The transverse strain of GaIn3As2P2 (Cm) is to be brought to 0.32 %, within 0.03 %, by choosing the strain along [010] under uniaxial stress. Each run is a MACE-MPA-0 calculation in MACE 0.3.16. Calculations can only be run at the following settings: -1, -0.5, +0.5 and +1 %.

At +1 % the result is -0.31 %.

The value so far is too low. Since a crystal that is stretched in one direction usually shrinks across it, the next setting to try is +0.5 %, which gives -0.15 %.

A straight line through the last two runs reaches the target at about -0.97 %. The nearest available setting is -1 %, which gives 0.31 %.

The result agrees with the target of 0.32 % within the tolerance, so no further runs are needed.